The exercise asked at which thickness of a hydrogen-capped film with (110) faces the band gap of Ge (diamond) reached 0.609 eV, within 0.040 eV. Calculations with PBE in GPAW were used to answer it. The available settings were 6.1, 10.2, 14.3 and 18.3 Å, and no calculations were made between or beyond them.

The search started with a run at 6.1 Å, which gave 1.078 eV. With the first run at the end of the available range and its result too high, every remaining candidate lay on one side. We took 14.3 Å next and obtained 0.406 eV. With the target between the values at 6.1 Å and 14.3 Å, the next setting was 10.2 Å, in between. It gave 0.606 eV. This was within the tolerance of the target, and the search ended after three runs.